**Locating the biaxial strain in the (0001) plane at which NbWMo2S8 (P3m1) reaches a set density**

We search for the biaxial strain in the (0001) plane that brings the density of NbWMo2S8 (P3m1) to 5.49 g/cm³, allowing 0.01 g/cm³, using PBE+D3(BJ) in VASP 6.6.1. Only the settings 0, +0.75, +1.5 and +2.25 % can be computed, and the search is restricted to them.

The search begins at 0 %, which gives 5.70 g/cm³.

So far the result is too high. It is known that stretching a crystal usually lowers its density. This points to +1.5 % as the next setting, which yields 5.56 g/cm³.

Drawing a straight line through the last two points gives about +2.25 %. The nearest setting we can use, +2.25 %, yields 5.49 g/cm³.

The result is close enough to 5.49 g/cm³, and no further runs are needed.

The table below lists all runs described above, in the order in which they were made.

| strain (%) | density (g/cm³) |
|---|---|
| 0 | 5.70 |
| 1.5 | 5.56 |
| 2.25 | 5.49 |